## Debye temperature among crystals that contain cadmium

The target is a Debye temperature of 342.5 K, within 7.0 K. The candidates are 9 crystals that contain cadmium. They are calculated one after the other with r2SCAN in VASP. The mean atomic mass is known for every candidate. It is given below:

```
candidate          mean atomic mass (u)
Cd2SnO4 (Imma)                     58.2
Cd4Te2SeS (Pm)                    102.0
MgCd3Se2S2 (R3m)                   72.9
Cd2SeS (P-4m2)                     84.0
Cd4Te3Se (Amm2)                   113.9
CaCd3F8 (Pm-3m)                    44.1
AlCdPS (R3m)                       50.6
CdHg2Se3 (Cmc2_1)                 125.1
Cd2TeSe (I-42d)                   107.8
```

We rely on a trend seen in crystals that contain cadmium. There, the Debye temperature is mostly lower when the mean atomic mass is higher. The trend applies only to crystals that contain cadmium.

For the first candidate, Cd4Te3Se, the Debye temperature is 165.4 K. Below target. We move to a lower mean atomic mass and calculate Cd2SnO4, at 58.2 u. This gives 341.2 K. Its result lies within the tolerance of the target value, 342.5 K. This crystal is the one sought.